Which of the 10 crystals that contain rubidium has a band gap of 2.8 eV, give or take 0.1 eV? I checked one candidate at a time with PBE calculations in Quantum ESPRESSO. The crystal structures were relaxed with r2SCAN before these calculations.

The mean atomic mass was already known for every candidate, as listed below.

| candidate | structure | mean atomic mass (u) |
|---|---|---|
| Rb2Y2S3O | Pm | 57.6 |
| RbCuS2 | Cmcm | 53.3 |
| Rb2Li2SeS | P4mm | 49.3 |
| CsRbCu2S4 | C2/m | 59.2 |
| CsRbCu2S4 | Amm2 | 59.2 |
| RbAgCl2 | P-3m1 | 66.1 |
| Rb2PtCl6 | Fm-3m | 64.3 |
| RbLiS | P4/nmm | 41.5 |
| RbLiSe | P4/nmm | 57.1 |
| CsRbSiI5Br | Imm2 | 106.8 |

For crystals that contain rubidium, previous results suggest that the mean atomic mass and the band gap mostly move in opposite directions. Candidates with a higher mean atomic mass should therefore have a smaller band gap, and I chose on that basis.

The first candidate was Rb2PtCl6, and its band gap came out as 1.8 eV.

Since the result was too low, I moved to a crystal with a lower mean atomic mass, Rb2Li2SeS (49.3 u), and got 2.6 eV.

The last two results, joined by a straight line, point to a mean atomic mass of about 45.6 u. Among those left, RbLiS is closest with 41.5 u. Its result was 2.9 eV.

This one fits, and the search ended after three runs.